The question here is at which biaxial strain in the (110) plane the density of GaMo3 (Pm-3n) reaches 10.16 g/cm³, within 0.02 g/cm³. We answer it with PBEsol calculations in VASP. Calculations are possible at -1.2, 0, +1.2 and +2.4 %, and at no other settings.

To begin, we calculate at 0 %. The result is 10.00 g/cm³. Running −1.2 % next gives 10.15 g/cm³. This setting was chosen because the value was too low and stretching a crystal usually lowers its density. This meets the target within the tolerance. The search took two runs in total.